## Finding a target maximum zone-centre phonon frequency without LO shift among crystals of four elements

We look for a crystal with a maximum zone-centre phonon frequency without LO shift of 660 cm⁻¹, within 20 cm⁻¹. There are 11 crystals of four elements to choose from. Each candidate is calculated on its own, with PBEsol in VASP 6.6.1.

The table below shows the bulk modulus for each candidate. These values come from earlier calculations.

```
candidate            bulk modulus (GPa)
Sc3Al3InN7 (I4mm)                   212
KLi2AsO4 (I-42m)                     58
CdAg2SnTe4 (I-42m)                   45
MgAlHC (P4/mmm)                     126
MgBeCd2Te4 (P3m1)                    42
Al2In2Bi3P (Pmm2)                    45
Al2Ga2B3As7 (I-4m2)                  92
Na2CuPS4 (I-4)                       36
ScInCu2O4 (P2/m)                    139
Mg2ZnHgS4 (Cm)                       62
HgPb3Te3S (Pmm2)                     39
```

Among crystals of four elements, the maximum zone-centre phonon frequency without LO shift is mostly higher where the bulk modulus is higher. This is known from earlier results. We choose candidates with it in mind. For Sc3Al3InN7, the first candidate, the maximum zone-centre phonon frequency without LO shift is 831 cm⁻¹. The value is above the target. So the next crystal should have a lower bulk modulus. ScInCu2O4 has 139 GPa, and it gives 671 cm⁻¹. So this crystal is the one we wanted. We stop.